## Setting the biaxial strain in the (001) plane to reach a wanted density for Zn2Cd3Hg3Se8 (Cmm2)

The task: find the biaxial strain in the (001) plane at which Zn2Cd3Hg3Se8 (Cmm2) has a density of 6.60 g/cm³, give or take 0.01 g/cm³. Each trial is a Stillinger-Weber calculation run in LAMMPS. For this exercise, a calculation can be done at 0, +0.8, +1.6 and +2.4 %, but not in between or beyond these values.

Run one is at 0 % and yields 6.65 g/cm³. The current value is too high, and stretching a crystal usually lowers its density. Both together point to +1.6 % as the next setting. Running it gives 6.55 g/cm³. A linear estimate from the last two runs puts the target at roughly +0.80 %. The nearest setting we can use is +0.8 %, which gives 6.60 g/cm³. This meets the target of 6.60 g/cm³ within the tolerance, which took three runs in all.